# Finding the pressure at which H5C9SClO (P-1) reaches a target band gap

For H5C9SClO (P-1), the pressure is sought at which the band gap comes to 1.64 eV, with a tolerance of 0.01 eV. Each run is an mBJ calculation in VASP 6.6.1. The crystal structures used in these calculations had previously been relaxed with HSE06+D3. Calculations are available only at 0, 1, 2, 3 and 4 GPa.

A first calculation at 1 GPa yields 1.75 eV. Since the result is too high and its dependence on the setting is not yet known, a second run follows at 2 GPa. It yields 1.69 eV. A linear estimate from the last two runs places the target near 2.8 GPa. The closest setting that can be used is 3 GPa, and it yields 1.64 eV. This satisfies the tolerance around the target 1.64 eV, and the search concludes after three runs.